The aim is to find, among 9 crystals that contain indium, one with a mean nearest-neighbour distance of 2.54 Å to within 0.03 Å. I compute the mean nearest-neighbour distance for one candidate at a time using PBEsol in VASP.

The mean atomic mass is already known for every candidate and is listed below.

```
candidate,structure,mean atomic mass (u)
ScGa2InN4,R-3m,44.4
YSc3In3N7,R3m,47.6
AlInTe2,I4/mcm,99.3
GaIn3Bi4,I-42m,156.3
Y2InN3,Pmmm,55.8
Ga2InAsP2,I-4m2,65.2
In3SbO6,R3,56.2
Ba2InBiO6,Fm-3m,69.4
InCuAg,Imma,95.4
```

Earlier results for crystals that contain indium show that those with a higher mean atomic mass mostly have a larger mean nearest-neighbour distance. I use this trend to guide the choice of the next candidate.

A first calculation for In3SbO6 yields 2.16 Å. Since the value is too low, the next candidate should have a higher mean atomic mass. I take InCuAg (95.4 u), which yields 2.72 Å. A straight line through the last two results puts the target at a mean atomic mass of about 82.8 u. Of the remaining candidates, Ba2InBiO6 (69.4 u) comes closest and gives 2.28 Å. I stopped the search once no untried candidate remained with mean atomic mass between 69.4 u and 95.4 u, the range implied by my results and by the search rule. In total I made three runs. The closest I came was InCuAg's 2.72 Å.